The aim is to find the biaxial strain in the (010) plane at which WMoO6 (Pmn2_1) has a band gap of 1.491 eV, within 0.020 eV. Each run is an r2SCAN+rVV10 calculation in VASP 6.6.1. Only the settings -1, 0, +1 and +2 % are available for runs.

A first calculation at 0 % yields 1.646 eV.

The value is too high, and a single point gives no direction. A second run at +2 % gives 1.960 eV.

A straight line through the last two runs reaches the target at about -1.0 %. The nearest available setting is -1 %, which gives 1.488 eV.

That meets the target of 1.491 eV. Search complete.

For reference, the runs described so far, in the order they were made:

| strain (%) | band gap (eV) |
|---|---|
| 0 | 1.646 |
| 2 | 1.960 |
| -1 | 1.488 |